**Finding the share of V replaced by Ti at which VW (Cmmm) reaches a chosen lattice parameter c**

Our question concerns VW (Cmmm): for which share of V replaced by Ti is its lattice parameter c equal to 4.281 Å, within a tolerance of 0.002 Å? We answer it by calculation, using UPET with PET-MAD-S 1.6. In the present case, a calculation can be run at 0, 6.25, 12.5 and 25 % only.

At 0 %, the calculated value is 4.270 Å. With the first run at an end of the range and its result too low, the remaining candidates lie on one side. 6.25 % is run next and gives 4.280 Å. Since this value is close enough to the target of 4.281 Å, the search is complete. It took two runs.